The task was to identify which of 11 crystals of space group R3m that contain nitrogen has a density of states near the Fermi level of 0.297 states/eV per atom within 0.009 states/eV per atom. The density of states near the Fermi level was computed successively for individual candidates with HSE06 in the unnamed plane-wave code. The following table gives the volume per atom of the candidates, taken from earlier calculations.

| candidate | volume per atom (Å³) |
|---|---|
| TaNbCN | 10.873 |
| AlGa4As4N | 20.269 |
| In5As2PN2 | 22.264 |
| AlGa4Sb4N | 25.071 |
| HfTiCN | 10.868 |
| TiVCN | 9.053 |
| Ga5As2PN2 | 17.501 |
| HfTaCN | 11.361 |
| ZrHfCN | 12.220 |
| ZrNbCN | 11.529 |
| TiTaCN | 10.258 |

Earlier results for crystals of space group R3m that contain nitrogen show that those with a larger volume per atom mostly have a lower density of states near the Fermi level. This trend was used to guide the choice among the candidates. We began with Ga5As2PN2, for which the density of states near the Fermi level is 0.050 states/eV per atom. With the value below the target, the search moved to TiVCN, a crystal with a smaller volume per atom (9.053 Å³), which gives 0.296 states/eV per atom. This crystal thus satisfies the target of 0.297 states/eV per atom within the tolerance and is the one sought.